Which of the crystals of space group Cm that contain phosphorus has the wanted minimum direct gap

Which of 12 crystals of space group Cm that contain phosphorus has a minimum direct gap of 1.73 eV, within 0.06 eV? The minimum direct gap is calculated for one candidate at a time with PBE in ABINIT. The table lists the formation energy of each candidate, taken from earlier calculations.

| candidate | formation energy (eV/atom) |
|---|---|
| Al4AsP3 | -0.5939 |
| Al7InAs3P5 | -0.5251 |
| Al3GaB2P6 | -0.3414 |
| AlGa7As5P3 | -0.3907 |
| AlB5P6 | -0.2932 |
| Ga2B3P2N3 | -0.2988 |
| Al2AsP | -0.5591 |
| AlGa6As5P2 | -0.3892 |
| Ga7Sb3P4 | -0.2599 |
| AlGa4P5 | -0.4740 |
| GaB5P6 | -0.2787 |
| InP2N3 | -0.1747 |

Earlier results for crystals of space group Cm that contain phosphorus show that a higher formation energy mostly goes with a smaller minimum direct gap. This guides the choice of candidates.

1. Ga7Sb3P4 is calculated first. It gives 0.20 eV.
2. The result is below the target. The next candidate should have a lower formation energy. Al4AsP3, at -0.5939 eV/atom, gives 1.73 eV.

The search ends with this crystal, after two runs. Its result is within the tolerance.